We look for the biaxial strain in the (0001) plane at which TaNbN2 (P-6m2) has a Fermi velocity of 4.17 ×10⁵ m/s (to within 0.03 ×10⁵ m/s), using PBEsol in Elk. The geometries used here come from earlier relaxations with PBE. Runs can be performed at -2, -1, 0, +1 and +2 %, but not at any intermediate setting.

We start at 0 %, which gives 4.35 ×10⁵ m/s. The value is above the target. A second run at −1 % is needed to find the direction, and gives 4.18 ×10⁵ m/s. The target is met at −1 %, with 4.18 ×10⁵ m/s, after two runs.